Which of 10 crystals with the rock-salt structure has a minimum direct gap of 3.70 eV, within 0.10 eV? We calculate the minimum direct gap one candidate at a time with HSE06+D3(BJ) in VASP. The calculations start from structures that had already been relaxed with PBE. For each candidate, the mean atomic mass is already available, as shown in the following table.

| candidate | mean atomic mass (u) |
|---|---|
| CsCl | 84.2 |
| MgSe | 51.6 |
| BaSe | 108.2 |
| NaCl | 29.2 |
| NaBr | 51.4 |
| CaSe | 59.5 |
| NaI | 74.9 |
| NaF | 21.0 |
| SrTe | 107.6 |
| MgO | 20.2 |

Among crystals with the rock-salt structure, a higher mean atomic mass has mostly gone with a smaller minimum direct gap in earlier results, which helped direct the search. We begin with NaCl, which gives 6.38 eV. This is too high, so a crystal with a higher mean atomic mass comes next: CsCl, whose mean atomic mass is 84.2 u. It gives 6.13 eV. Since the result lies above the target, we turn to a crystal with a higher mean atomic mass, namely BaSe (108.2 u), which yields 3.12 eV. A linear estimate from the last two results places the target near a mean atomic mass of 103.6 u, so we take SrTe, the closest remaining candidate at 107.6 u, which yields 3.33 eV. Taken together, the results so far and the rule that guided the search place the wanted crystal at a mean atomic mass between 84.2 u and 107.6 u, yet none of the candidates still untried falls in that interval. The closest result came from SrTe, at 3.33 eV, and the search ends here after four runs.